This search covers 14 crystals of space group Pmm2 that contain selenium. It seeks a density of 2.51 g/cm³ (tolerance 0.20 g/cm³) and calculates it with PBEsol in VASP 6.6.1 for one candidate at a time. Already available for all candidates is the mean atomic mass:

| candidate | mean atomic mass (u) |
|---|---|
| Mg3CdTe2SeS | 68.94 |
| Fe4TeSe3 | 73.49 |
| Ge3SnTeSe2S | 81.78 |
| Zn3CdTe3Se | 96.29 |
| Mg6Te2SeS3 | 48.02 |
| LiBTeSe | 56.08 |
| InAgTeSe | 107.32 |
| La2HSe2I | 93.94 |
| Hg4Te2SeS | 146.07 |
| Na2Mg2GeSe | 41.03 |
| NaLiSb2Se4 | 73.67 |
| Sn2SeS | 87.11 |
| Zr2HfNbSe8 | 90.47 |
| Zn2Hg2Te2SeS | 112.27 |

Among crystals of space group Pmm2 that contain selenium, a higher mean atomic mass has mostly gone with a higher density in earlier results, and the choice follows this.

First: LiBTeSe, with a density of 4.63 g/cm³.

Above the target. A lower mean atomic mass is tried with Na2Mg2GeSe (41.03 u), which gives 2.54 g/cm³.

The match to 2.51 g/cm³ identifies this crystal as the one sought. Two runs were made in all.